The search concerns 17 crystals that contain oxygen, of which one with a density of 7.24 g/cm³ (within 0.10 g/cm³) is wanted. Each density is calculated separately with PBEsol in VASP 6.6.1. The table below gives the mean atomic mass, which is known beforehand for each candidate.

```json
[
  {"candidate": "Ba2TiVO6", "structure": "P4/mmm", "mean atomic mass (u)": 46.9},
  {"candidate": "Li2ZrWO6", "structure": "R3", "mean atomic mass (u)": 38.5},
  {"candidate": "La2MgHfO6", "structure": "R-3", "mean atomic mass (u)": 57.7},
  {"candidate": "TaAlO4", "structure": "Cmmm", "mean atomic mass (u)": 45.3},
  {"candidate": "TiGe3O8", "structure": "P2/m", "mean atomic mass (u)": 32.8},
  {"candidate": "PbO", "structure": "P4_2/mmc", "mean atomic mass (u)": 111.6},
  {"candidate": "AuSn2PO6", "structure": "Pmm2", "mean atomic mass (u)": 56.1},
  {"candidate": "AlIn2FeO6", "structure": "C2/m", "mean atomic mass (u)": 40.8},
  {"candidate": "Li2CS2O", "structure": "Cc", "mean atomic mass (u)": 17.7},
  {"candidate": "BaCaZr2O6", "structure": "Fm-3m", "mean atomic mass (u)": 45.6},
  {"candidate": "LiSbSeO", "structure": "R3m", "mean atomic mass (u)": 55.9},
  {"candidate": "YFeO3", "structure": "cubic perovskite", "mean atomic mass (u)": 38.5},
  {"candidate": "InGaZnO4", "structure": "R3m", "mean atomic mass (u)": 44.8},
  {"candidate": "Cu2SiPbO6", "structure": "R3", "mean atomic mass (u)": 45.8},
  {"candidate": "Ca2Ti2MnO8", "structure": "C2/m", "mean atomic mass (u)": 27.6},
  {"candidate": "LiFeO2", "structure": "I4_1/amd", "mean atomic mass (u)": 23.7},
  {"candidate": "SrTiFe2O6", "structure": "R3", "mean atomic mass (u)": 34.3}
]
```

It is known from earlier results for crystals that contain oxygen that the density is mostly higher when the mean atomic mass is higher. The search is directed accordingly.

For Ba2TiVO6, taken first, the density is found to be 6.39 g/cm³. This is too low, so a crystal with a higher mean atomic mass is taken next: La2MgHfO6, with 57.7 u. It gives 7.47 g/cm³. A mean atomic mass of about 55.4 u is estimated for the target by a straight line through the last two points. LiSbSeO, with 55.9 u, comes nearest and yields 5.49 g/cm³. Too low a value is obtained, so the search moves to a higher mean atomic mass. For AuSn2PO6, with 56.1 u, the result is 7.22 g/cm³. This crystal is therefore the one sought, and the search is ended.